Finding the pressure that gives Ba2Sn3PbO9 (P4/mmm) a target minimum direct gap

This page tracks a search for the pressure that brings the minimum direct gap of Ba2Sn3PbO9 (P4/mmm) to 3.11 eV within 0.04 eV, with each run done in GPAW at the r2SCAN level. Because runs can only be done at 0, 2.5, 5, 7.5 and 10 GPa, the question has to be settled at one of these settings.

The first run, at 0 GPa, gives 2.40 eV. The first run used the setting at the very end of the range, and its result came out too low. That leaves only the settings on one side of it, so the next run used 2.5 GPa, which gave 2.60 eV. Drawing a straight line through the last two results puts the target near 8.9 GPa, so we run at 10 GPa, the closest setting available, and get 3.12 eV. This lies within the tolerance of the target, so the search ends here, after three runs.

Below, each run mentioned in the text appears once, in the same order as it was made.

```
pressure (GPa)  minimum direct gap (eV)
0                                  2.40
2.5                                2.60
10                                 3.12
```